Calculations with PBEsol in VASP 6.6.1 seek the share of Nb replaced by Ta at which the density of Nb (bcc) equals 15.084 g/cm³, within 0.400 g/cm³. Runs can be made at 0, 25, 50, 75 and 100 % only.

The first run, at 50 %, gives 12.942 g/cm³. This is too low. One run does not show which way to go. A second run is made at 75 %. It gives 14.977 g/cm³. The result lies within the tolerance. No further runs were needed.